**Selection of crystals of four elements by longitudinal speed of sound**

Starting from 12 crystals of four elements, candidates were calculated one by one with PET-OMAD-S in UPET to find one with a longitudinal speed of sound of 7.769 km/s, within 0.100 km/s.

Values of the mean nearest-neighbour distance were available from earlier calculations for all candidates. They are collected in the table below.

```
candidate	mean nearest-neighbour distance (Å)
Al6Sb3AsP2 (Pmm2)	2.504
La2ZnNiSe6 (R-3)	2.553
SrAlSiH (P3m1)	2.115
Bi4TeSeO4 (Cmmm)	2.526
Ba2CuBrO2 (R-3m)	2.317
HfTi2WSi4 (Pm)	2.496
HfTi3CN3 (R3m)	2.139
Ti3TaSi2Ge2 (Pmmm)	2.590
Nb3V3GaGe (R3)	2.518
Al4SbAs2P (Cm)	2.441
HgSn2Pb3Te6 (C2/m)	3.119
HfNbCN (P3m1)	2.252
```

In earlier results for crystals of four elements, those with a larger mean nearest-neighbour distance mostly had a lower longitudinal speed of sound, and this trend guided the search.

The first candidate was HfTi2WSi4, with a longitudinal speed of sound of 6.130 km/s.

To raise the value, a smaller mean nearest-neighbour distance was needed. HfTi3CN3, with a mean nearest-neighbour distance of 2.139 Å, came next and gave 7.763 km/s.

With 7.763 km/s, HfTi3CN3 came within the tolerance, and the search stopped after two runs.